Control of the band gap of Rb2AgPO4 (P2_1/m) by the pressure

Using PBE0@PBE in GPAW 26.7.0, we determine the pressure at which Rb2AgPO4 (P2_1/m) attains a band gap of 4.771 eV, to within 0.020 eV. We use crystal structures that were previously relaxed with PBEsol. We compute this quantity only at 0, 3, 6 and 9 GPa.

The first run, at 9 GPa, gives 5.246 eV.

The search starts at one end of the range, where the value turns out too high. The remaining settings all lie on one side, and the run with 3 GPa returns 4.963 eV.

From a linear estimate, the target lies at about -1.1 GPa. The nearest setting we can use is 0 GPa, and it yields 4.781 eV.

With this value inside the tolerance around the target of 4.771 eV, the search concludes.